Finding the biaxial strain in the (001) plane that gives Fe5B2P (I4/mcm) the wanted mean nearest-neighbour distance

At which biaxial strain in the (001) plane does the mean nearest-neighbour distance of Fe5B2P (I4/mcm) reach 2.101 Å, within 0.002 Å? To answer this, we ran PBEsol calculations in GPAW. Runs exist for 0, +1.5, +3 and +4.5 % and for no other settings.

Starting at 0 %, we get 2.081 Å. The value so far is too low. Since stretching a crystal usually moves its atoms apart, the next setting to try is +1.5 %, which gives 2.091 Å. Drawing a straight line through the last two results puts the target near +3.0 %. The nearest setting we can use is +3 %, with a result of 2.102 Å. This lands within the tolerance around the target of 2.101 Å, so no further runs are needed.